### Screening crystals that contain sulfur by band gap

We look for a crystal among 14 crystals that contain sulfur with a band gap of 1.23 eV. A result within 0.05 eV counts. Each candidate is calculated on its own with HSE06@PBE in GPAW. The structures used here come from an earlier relaxation with PBE+D3(BJ).

The mean atomic mass of each candidate is already known. It is listed below.

```
candidate,mean atomic mass (u)
Zr2Hf3S10 (P-3m1),69.23
GaSBr (Pmmn),60.56
Mo4TeSe6S (Pm),84.77
MoSeS (C2/m),68.99
As2S3 (P2_1/c),49.20
Al4In4Se5S3 (Pm),66.14
ZrSnS4 (P-3m1),56.36
Hf3Se2S4 (Cm),91.29
In2SeS (P2/m),85.17
W3Se2S4 (Cm),93.08
Mo3Se2S4 (P1),63.78
Mo3Se5S (Cm),79.42
Ga2SeS (P2_1/m),62.62
Mo2TeSeS2 (Cm),77.10
```

The choice was guided by earlier results for crystals that contain sulfur. In that group, those with a higher mean atomic mass mostly have a smaller band gap.

Our first candidate is Mo2TeSeS2, with a calculated band gap of 0.94 eV. Since the result is too low, we look for a lower mean atomic mass. MoSeS has 68.99 u. Its result is 1.20 eV. This result is within the tolerance, so the search is over. This is the crystal we wanted.